Choosing biaxial strain in its plane to set the film height of GeSnSe2S2 (single layer)

I search for the biaxial strain in its plane that brings the film height of GeSnSe2S2 (single layer) to 3.16 Å ± 0.01 Å, calculating with PET-OMAD-S in UPET. The settings I can compute are limited to -2.4, -1.2, 0, +1.2 and +2.4 %.

At -2.4 %, the result is 3.26 Å.
My first run used the setting at one end of the range, and its result came out too high. That leaves only settings on one side, so I ran 0 % next, which gives 3.19 Å.
A straight line through the last two runs reaches the target at about +1.0 %. The nearest available setting is +1.2 %, which gives 3.16 Å.
The value is close enough to 3.16 Å, so I end the search after three runs.